The question was at which pressure the lattice parameter a of ScInCdO4 (R3m) comes to 3.400 Å, within 0.003 Å. We answered it with LDA calculations in the unnamed code. Calculations are available only at 0, 2.5, 5, 7.5 and 10 GPa.

The starting point was 0 GPa, which gave 3.415 Å. So far the result is too high. It is known that pressure usually shortens the lattice parameters. The search therefore moves to 5 GPa. There the value is 3.383 Å. A straight line through the last two runs reaches the target at about 2.3 GPa. The nearest available setting is 2.5 GPa, which gave 3.398 Å. This lies within the tolerance of the target value. No further runs are needed.